# Biaxial strain in the (10-10) plane as a means of setting the minimum direct gap of Mg2AsI (P3m1)

At which biaxial strain in the (10-10) plane does the minimum direct gap of Mg2AsI (P3m1) reach 3.562 eV, within 0.006 eV? Calculations with r2SCAN0 in VASP 6.6.1 are used to answer this. Geometries were taken from an earlier relaxation with PBEsol. Calculations are available at -2.25, -1.5, -0.75 and 0 % and at no other settings.

We begin at 0 %, where the calculation yields 3.509 eV. Since the first run sat at a limit of the range and undershot, the remaining candidates all lie on one side. Of these, -0.75 % comes next, with a result of 3.558 eV. The target of 3.562 eV is thereby met within the tolerance, after two runs in all.